This section searches 11 crystals of space group Pm for a band gap of 1.57 eV, within 0.10 eV. Calculations are done individually with ABINIT, using PBEsol.

Known values of the mean atomic mass for all candidates are given in the following table.

| candidate | mean atomic mass (u) |
|---|---|
| HfTi2GeO8 | 39.57 |
| Sc2GaInN4 | 41.31 |
| Zn6Be2TeSeS6 | 50.58 |
| AlGaIn5BP8 | 58.09 |
| Cd4Se3S | 89.83 |
| AlGaIn6P8 | 64.59 |
| TiPd3Si3Ge | 65.50 |
| Al5Ga3N8 | 28.51 |
| SiGeSn2O8 | 38.84 |
| Ca12As3PN4 | 39.64 |
| Cs4Hg2TeS3 | 115.66 |

Earlier results show that band gaps of crystals of space group Pm mostly fall as their mean atomic masses rise. The choice of candidates follows this.

1. For AlGaIn5BP8, the first candidate, the calculated band gap is 0.45 eV.
2. Below target. Next is Al5Ga3N8, with a lower mean atomic mass (28.51 u). Result: 3.20 eV.
3. From a straight line through the two most recent results, the target lies at a mean atomic mass of about 46.04 u. The next run is therefore Zn6Be2TeSeS6 (mean atomic mass 50.58 u), giving 0.92 eV.
4. Fitting a straight line to the last two points, the target corresponds to a mean atomic mass near 44.29 u. Sc2GaInN4, at 41.31 u, is the nearest candidate left and yields 1.63 eV.

This meets the target of 1.57 eV, so the search ends with this crystal after four runs.